**Matching the mean nearest-neighbour distance of Ga2PN (P3m1) to a goal through the biaxial strain in the (0001) plane**

The question here is at which biaxial strain in the (0001) plane the mean nearest-neighbour distance of Ga2PN (P3m1) reaches 2.0732 Å, within 0.0010 Å. We answer it with PBEsol calculations in VASP. The available settings are limited to -3, -1.5, 0, +1.5 and +3 %.

The first calculation is done at +1.5 %. It comes out at 2.0929 Å. Our current value is too high, and stretching a crystal usually moves its atoms apart. The search therefore moves to 0 %, which gives 2.0862 Å.

The last two runs, joined by a straight line, put the target at roughly -2.9 %. At -3 %, the closest setting to that, the result is 2.0734 Å. The result falls within the tolerance, so the search is finished after three runs.

Here is a summary of all the runs above, kept in the order in which they were carried out.

```json
[
  {"strain (%)": 1.5, "mean nearest-neighbour distance (Å)": 2.0929},
  {"strain (%)": 0, "mean nearest-neighbour distance (Å)": 2.0862},
  {"strain (%)": -3, "mean nearest-neighbour distance (Å)": 2.0734}
]
```